## Which of the crystals of space group Cm has the wanted minimum direct gap

Target: minimum direct gap equal to 0.68 eV within 0.07 eV, among 12 crystals of space group Cm. Method optB88-vdW, code SIESTA 5.4.2, one candidate per run.

Known mean nearest-neighbour distances from earlier calculations, per candidate:

| candidate | mean nearest-neighbour distance (Å) |
|---|---|
| Y3AlN4 | 2.103 |
| Al6AsP5 | 2.406 |
| GeBiSbS4 | 2.694 |
| Ga3AlN4 | 1.942 |
| ZnCd3S4 | 2.470 |
| B6AsP5 | 1.993 |
| Mg2ZrGeN4 | 1.945 |
| NbVO5 | 1.784 |
| Ga3InAsP3 | 2.435 |
| Cd6Se5S | 2.650 |
| AlGaIn2O6 | 1.968 |
| GaBiTeSe2 | 2.618 |

For crystals of space group Cm, previous results show a trend: larger mean nearest-neighbour distance, mostly smaller minimum direct gap. The choice of candidates follows it.

Cd6Se5S first: 0.54 eV. The result is too low. GaBiTeSe2, whose mean nearest-neighbour distance is 2.618 Å and so smaller, gives 0.66 eV. That is close enough to 0.68 eV to be within the tolerance, so this crystal is the one sought.